## On the biaxial strain in the (001) plane required for a prescribed mean nearest-neighbour distance of SrZrZn4Sb4 (P2/m)

This section determines the biaxial strain in the (001) plane at which the mean nearest-neighbour distance of SrZrZn4Sb4 (P2/m) equals 2.7872 Å to within 0.0010 Å, using PET-OMat-S calculations in UPET. The available runs are restricted to -1.5, 0, +1.5 and +3 %, and no intermediate settings can be computed.

The first run, at 0 %, gives 2.8029 Å. The current value is too high. It is known that stretching a crystal usually moves its atoms apart. The search therefore moves to −1.5 %, which yields 2.7878 Å. The result is within the tolerance, so the search is complete after two runs.